# Tuning the maximum zone-centre phonon frequency without LO shift of ZrO2 (Pca2_1): a search over biaxial strain in the (001) plane

To find the biaxial strain in the (001) plane giving ZrO2 (Pca2_1) a maximum zone-centre phonon frequency without LO shift of 730 cm⁻¹ (tolerance 1 cm⁻¹), a series of PBEsol calculations was carried out in VASP. Results can only be obtained for -1.5, -1, -0.5 and 0 %.

The search begins at 0 %, which gives 712 cm⁻¹. With the first result too low at an end of the range, only one side of the settings was left to try. Setting −1 % came next and yielded 726 cm⁻¹. The last two runs, joined by a straight line, reach the target at approximately −1.29 %. The next run is therefore at −1.5 %, which gives 733 cm⁻¹. The target of 730 cm⁻¹ falls between the results of two adjacent settings, −1.5 % and −1 %, and no available setting lies between these. Neither result is within the tolerance. The best available is −1.5 %, giving 733 cm⁻¹, and a straight-line estimate places the target near −1.29 %.